**Crystals that contain nitrogen screened for a given effective hole mass**

Calculations with HSE06+D3 in VASP were run one candidate at a time to find which of 13 crystals that contain nitrogen had an effective hole mass of 3.3 mₑ, within 0.1 mₑ.

Before the search began, we collected the minimum direct gap of each candidate from earlier calculations, as shown in the table.

| candidate | structure | minimum direct gap (eV) |
|---|---|---|
| CuCN | P6mm | 3.45 |
| H3C4S2NO | P-1 | 2.05 |
| H4C8N | P-1 | 2.26 |
| H4SeCN2 | P-42_1m | 4.70 |
| H4CN2O | P-42_1m | 6.69 |
| H2C4NO | P2_1/c | 4.16 |
| AgCN | P6mm | 4.23 |
| H2SeC4N | P2_1/c | 3.72 |
| AuCN | P6mm | 2.92 |
| TiN2O6F2 | P-3m1 | 3.01 |
| HC4IN | P-1 | 2.21 |
| H4CSN2 | P2_1/c | 5.64 |
| FeSn2C6N6 | P-3 | 4.98 |

For crystals that contain nitrogen, earlier results had shown that the minimum direct gap and the effective hole mass mostly rose together, with a larger minimum direct gap giving a larger effective hole mass. We relied on this when choosing.

We started with AuCN, which gave 1.6 mₑ.

With the result too low, we chose FeSn2C6N6, whose minimum direct gap of 4.98 eV was larger. Its calculation gave 3.3 mₑ.

With this result close enough to 3.3 mₑ, the search among the crystals was complete.